Problem: from 12 films with (010) faces, find a crystal with an ionisation energy of 5.4 eV (tolerance 0.1 eV). The ionisation energy is computed with PBEsol in VASP 6.6.1 for one candidate at a time. The structures used here come from an earlier relaxation with PBE.

Earlier calculations give the following values of band gap for the candidates.

| candidate | crystal structure | film | band gap (eV) |
|---|---|---|---|
| Ge2N2O(010) | Cmc2_1 | 5.8 Å | 1.396 |
| Ga3AlAs4(010) | Cm | 6.1 Å | 0.864 |
| Ge3TeSeS(010) | Cm | 6.0 Å | 0.649 |
| Li2PdO2(010) | Immm | 5.7 Å | 0.965 |
| BaSeS(010) | Cc | 9.9 Å | 1.205 |
| Al2AsP(010) | Cm | 6.0 Å | 0.328 |
| TiO2(010) | Pnma | 7.5 Å | 3.185 |
| Si7Ge(010) | Cmm2 | 19.0 Å, H-capped | 0.351 |
| Ta2O5(010) | Cmmm | 6.6 Å | 1.832 |
| SnSiO4(010) | – | 10 Å, O at the surface | 1.200 |
| TlAgTe(010) | Pnma | 7.4 Å | 0.915 |
| Lu2YN3(010) | Immm | 9.6 Å | 0.214 |

Earlier results for films with (010) faces show that those with a larger band gap mostly have a higher ionisation energy. This guides the choice of candidates.

The search begins with Ge2N2O(010), and the result is 6.5 eV. The result is above the target. The next candidate should have a smaller band gap, and Ge3TeSeS(010) (band gap 0.649 eV) gives 5.1 eV. The last two points, taken on a straight line, give about 0.809 eV as the band gap for the target. The nearest remaining crystal is Ga3AlAs4(010), at 0.864 eV, and it yields 5.4 eV. This crystal is the one sought, and the search ends.